Target: a density of states near the Fermi level of 0.233 states/eV per atom, within 0.020 states/eV per atom, among 11 crystals of space group P3m1 that contain nitrogen. Candidates are calculated one at a time with PBE in CP2K 2026.2. Structures: relaxed with r2SCAN prior to these calculations. Known mean atomic mass for all candidates:

| candidate | mean atomic mass (u) |
|---|---|
| HfTiCN | 63.1 |
| Ru2Mo2CN3 | 56.0 |
| Ti2VCN2 | 31.1 |
| AlWN2 | 59.7 |
| Zr2VCN2 | 45.6 |
| Ta3NbN4 | 86.5 |
| TaNbN2 | 75.5 |
| ZrMo2CN2 | 53.9 |
| In3Sb2N | 100.3 |
| HfNb2CN2 | 67.4 |
| NbAlN2 | 37.0 |

Earlier results for crystals of space group P3m1 that contain nitrogen show that those with a higher mean atomic mass mostly have a lower density of states near the Fermi level. This guides the choice of candidates. The first candidate is HfTiCN, with a density of states near the Fermi level of 0.382 states/eV per atom. A candidate with a higher mean atomic mass should bring the value down. The next one is TaNbN2, whose mean atomic mass is 75.5 u, and it gives 0.245 states/eV per atom. This crystal satisfies the search for 0.233 states/eV per atom. Total: two runs.